## A crystal with the wanted formation energy among crystals of space group Cm

To find a formation energy of −1.70 eV/atom within 0.08 eV/atom among 13 crystals of space group Cm, we calculated the candidates one at a time with PBEsol in VASP 6.6.1. Earlier calculations have already provided the volume per atom for all candidates. They are:

| candidate | volume per atom (Å³) |
|---|---|
| Hf2N2O | 11.622 |
| Al3Ga2Sb2As3 | 25.123 |
| NbVWO8 | 13.275 |
| Al2Ga2SbAs2P | 23.596 |
| MgZn2CdO4 | 12.876 |
| Ti3TaSi8 | 14.092 |
| Al2Ga3Sb3As2 | 26.273 |
| Al2GaAu3S6 | 21.573 |
| Al2InAs3 | 24.521 |
| NaLi7O4 | 8.947 |
| Cs4P3Cl3 | 38.551 |
| Mg7ZnTeSeS6 | 23.662 |
| In5Sb2P3 | 28.777 |

The choice is guided by earlier results for crystals of space group Cm, where the formation energy is mostly higher when the volume per atom is larger. A first calculation for Al2Ga2SbAs2P gives a formation energy of −0.29 eV/atom. That is too high, so next comes a crystal with a smaller volume per atom: NaLi7O4, at 8.947 Å³. It gives −1.76 eV/atom. That matches the target of −1.70 eV/atom, so the search ends here.